A worked search: matching a target minimum direct gap among crystals that contain silver

Our question: among 8 crystals that contain silver, which one has a minimum direct gap of 1.557 eV, to within 0.060 eV? Each candidate is calculated separately with LDA in the unnamed plane-wave code. Before we start, it helps to look at the volume per atom of each candidate, which is known from earlier calculations.

```
candidate   structure  volume per atom (Å³)
Ag2BrCl          R-3m                  20.5
AlAgTe2         I-42d                  29.0
ScAgO2           P3m1                  14.3
AgNO3            R-3c                  11.8
AgGaS2            R3m                  18.0
GaAgTeSe   I2_12_12_1                  26.1
GaAgO2       P6_3/mmc                  11.5
AlAgS2           P3m1                  17.4
```

For crystals that contain silver, earlier results suggest that a larger volume per atom usually goes with a smaller minimum direct gap. This helps us decide which candidate to try.

1. First up is Ag2BrCl, for which we obtain 0.436 eV.
2. To bring the value up toward the target, we try GaAgO2, with a smaller volume per atom of 11.5 Å³. The result is 2.060 eV.
3. If the volume per atom and the result were linked by a straight line, the target would sit at about 14.3 Å³. We choose ScAgO2, whose volume per atom of 14.3 Å³ is closest, and get 0.629 eV.
4. From a linear estimate through the last two points, the target lay near a volume per atom of 12.5 Å³. The nearest candidate left was AgNO3, with 11.8 Å³. Its result was 1.521 eV.

This lies within the tolerance, so the search ends with this crystal.